### Adjusting the biaxial strain in the (001) plane to set the density of AlBN2 (Pca2_1)

We seek the biaxial strain in the (001) plane at which AlBN2 (Pca2_1) has a density of 3.33 g/cm³, to within 0.01 g/cm³, and determine it with TPSS calculations in VASP. Calculations are available only at the following settings: -3, -1.5, 0, +1.5 and +3 %.

We begin at 0 % and obtain 3.44 g/cm³. The value so far is too high. Since stretching a crystal usually lowers its density, the next setting lies on the side that corrects this, and it is +1.5 %. It gives 3.38 g/cm³. A straight line through the last two points meets the target at about +2.7 %. The nearest available setting, +3 %, yields 3.33 g/cm³. That is within the tolerance, and the search stops here.